This search targets a lattice parameter a of 3.908 Å (within 0.005 Å) for TaV2BiO10 (Pm) by varying the pressure. All runs use PBE in VASP. Calculations were feasible at 0, 2, 4 and 6 GPa and at no other setting.

I begin at 0 GPa, where I find 3.999 Å. At this point my result was too high. It is known that pressure usually shortens the lattice parameters, so the next setting I chose was 4 GPa, and it yielded 3.932 Å.

A linear estimate from the last two points gives about 5.4 GPa. I therefore run at 6 GPa, the nearest available setting, and get 3.905 Å. The result agrees with 3.908 Å within the tolerance, which concluded the search. In total I made three runs.